The aim is to find the pressure for which Ga4AsP3 (Amm2) has a density of 4.148 g/cm³, with a tolerance of 0.020 g/cm³. Each run is a calculation with GFN1-xTB in tblite. Calculations are available only at the following settings: 0, 1.5, 3 and 6 GPa.

The first run, at 6 GPa, gives 4.390 g/cm³. Given that the value is too high and that pressure raises the density, the appropriate next setting is 1.5 GPa. It yields 4.149 g/cm³. With this result the target of 4.148 g/cm³ is met, and the search ends.